A set formation energy sought among crystals that contain niobium

Task: find which of 12 crystals that contain niobium had a formation energy of -1.8791 eV/atom, within 0.1000 eV/atom. The formation energy was calculated with MACE-MPA-0 in MACE, one candidate at a time.

The table below records the mean nearest-neighbour distance of the candidates, taken from earlier calculations.

```
candidate   structure  mean nearest-neighbour distance (Å)
NbMo2N3         P-3m1                                2.189
Ta3Nb3Sn2         R32                                2.729
Nb2CN            R-3m                                2.213
Nb2CrN3        I4/mmm                                2.110
TaNbN2             Pc                                2.218
TaNb2CoRu8         Cm                                2.707
NbAsO4          P-4m2                                2.039
LaYNb2O8           C2                                1.989
HfTiNbN3         Cmmm                                2.191
Ta4NbCr3C4         Pm                                2.054
Ba3HfNb2O9     P4/mmm                                2.249
Zr2TiNbO8       P-4m2                                2.028
```

Among crystals that contain niobium, a larger mean nearest-neighbour distance had mostly gone with a higher formation energy in earlier results. The search was steered by this.

Started with Ta4NbCr3C4, which gave -0.3748 eV/atom. To bring the value down toward the target, a smaller mean nearest-neighbour distance was tried: LaYNb2O8, at 1.989 Å, which gave -3.2680 eV/atom. Fitting a straight line to the last two results pointed to a mean nearest-neighbour distance of about 2.020 Å. Next was Zr2TiNbO8, with 2.028 Å, the nearest available. Result: -3.1088 eV/atom. Result too low. Moved to a larger mean nearest-neighbour distance with NbAsO4 (2.039 Å): -1.8733 eV/atom. That matched the target of -1.8791 eV/atom within the tolerance, and the search among crystals stopped here.